Calculations with rev-vdW-DF2 in VASP 6.6.1, one candidate at a time, are used to find which of 11 crystals that contain niobium has a mean nearest-neighbour distance of 2.496 Å, allowing 0.030 Å.

Each candidate comes with a known mean atomic mass, collected in the table below.

```
candidate,structure,mean atomic mass (u)
Nb2Sn2SeS7,P3m1,61
Nb3WTeSe4S3,Cm,84
NbGaF8,Cmmm,31
NbW3SeS7,P3m1,79
NbCrTe4,P2/m,109
NbSnS4,C2/m,57
NbSi3SnC3,P3m1,41
TaNbTe3S,P3m1,115
NbFeTe4,Pm,110
HfNbN2,P4/mmm,75
HfNbTe2Se2,P2/m,114
```

Earlier results for crystals that contain niobium offer a useful guide: among them, a higher mean atomic mass mostly goes with a larger mean nearest-neighbour distance. That pattern shapes the choice of which candidate to try.

The search starts with Nb2Sn2SeS7, which gives 2.560 Å. That is too high, so the next candidate should have a lower mean atomic mass: NbSi3SnC3, with 41 u. It gives 2.027 Å. Joining the last two results with a straight line points to a mean atomic mass of about 59 u. Among those still untried, NbSnS4 (57 u) is nearest, and its result is 2.500 Å. With that, the target of 2.496 Å is met within the tolerance, and the search has found its crystal after three runs.